The strain along [0001] under uniaxial stress at which W3MoS8 (P-6m2) reaches a given band gap

Question: at which strain along [0001] under uniaxial stress does the band gap of W3MoS8 (P-6m2) reach 0.95 eV, within 0.01 eV? Calculations with PBE+D3(BJ) in the unnamed plane-wave code answer it. The calculations can be done at -1.2, 0, +1.2 and +2.4 % and at no other setting.

Start at 0 %. Result: 0.82 eV. The result is below the target. To find the direction, a second run is made at +1.2 %. Result: 0.88 eV.

By a linear estimate the target lies near +2.6 %. The nearest setting available is +2.4 %. Result: 0.95 eV. The tolerance is met. The search stops here.